**Biaxial strain in the (001) plane as a control on the density of Cs2KInI6 (Fm-3m)**

For Cs2KInI6 (Fm-3m), we search for the biaxial strain in the (001) plane that yields a density of 4.26 g/cm³ within 0.02 g/cm³, running PBEsol calculations in GPAW. Only the settings -2.4, -1.2, 0, +1.2 and +2.4 % enter the calculations, so the answer must come from among them.

Starting at −2.4 %, we find 4.36 g/cm³. The current result is too high, and stretching a crystal usually lowers its density. The next run therefore uses −1.2 % and yields 4.27 g/cm³. This is within the tolerance of the target value, so the search ends.